Question: at which biaxial strain in the (001) plane does the strain normal to the plane of TiNbCo4 (F-43m) reach −0.66 %, within 0.10 %? Calculations with PBE in the unnamed code answer it. The calculations can be done at -1.5, -0.75, +0.75 and +1.5 % and at no other setting.

First run: −1.5 %, giving 1.37 %. Because a crystal that is stretched in a plane usually gets thinner across it and the current value is too high, the next setting to try is −0.75 %. This yields 0.67 %.

The last two runs define a straight line. It hits the target near +0.68 %. The run at +0.75 %, the nearest setting, gives −0.65 %. This lies within the tolerance. The search ends.